We search for the strain along [100] under uniaxial stress at which the band gap of ZnSnAsP (I2_12_12_1) reaches 0.35 eV within 0.01 eV, computing each run with OFR2 in VASP. We take the crystal structures as relaxed with HSE06 and do not relax them again. The setup permits runs at 0, +1.2, +2.4 and +3.6 %. No intermediate or further settings enter the calculation.

We begin with a run at 0 %. It gives 0.49 eV. An extreme setting opens the search, and its result exceeds the target. The remaining candidates therefore all lie on one side. The protocol now runs +2.4 % and records 0.39 eV.

A straight line through the last two runs reaches the target at about +3.4 %. The nearest available setting is +3.6 %, and it gives 0.34 eV. This lies within the tolerance, and the search ends after three runs.